Among 10 crystals of two elements, one with a band gap of 3.391 eV (tolerance 0.200 eV) is sought. Candidates are calculated one after the other with WC in ABINIT. These calculations start from structures that had previously been relaxed with r2SCAN.

For all candidates, the mean atomic mass is known in advance. The values are as follows.

```
candidate         mean atomic mass (u)
Si3Ge (Pmc2_1)                      39
TiO2 (P6_222)                       27
SnO2 (P6_222)                       50
TlS (I4/mcm)                       118
TiSi (Pnma)                         38
SiO2 (P6_222)                       20
PtSb (rock salt)                   158
GeC (P3m1)                          42
CO2 (P6_222)                        15
GeO2 (P6_222)                       35
```

For crystals of two elements, previous results indicate that the band gap is mostly smaller where the mean atomic mass is higher. This trend is used to choose candidates. For SiO2, the first crystal calculated, the result is 5.756 eV. The result lies above the target. We therefore move to a higher mean atomic mass and calculate SnO2 (50 u), which yields 1.968 eV. Following a straight line through the last two results, the target should lie near a mean atomic mass of 39 u. The closest remaining candidate, Si3Ge at 39 u, gives 0.150 eV. The result for Si3Ge moved away from the target, against the rule of thumb. The mean atomic mass is evidently not all that counts, and the search continues. To bring the value up, we go to a lower mean atomic mass. The candidate TiO2, at 27 u, gives 3.405 eV. It matches the target of 3.391 eV within the tolerance, and the search stops after four runs.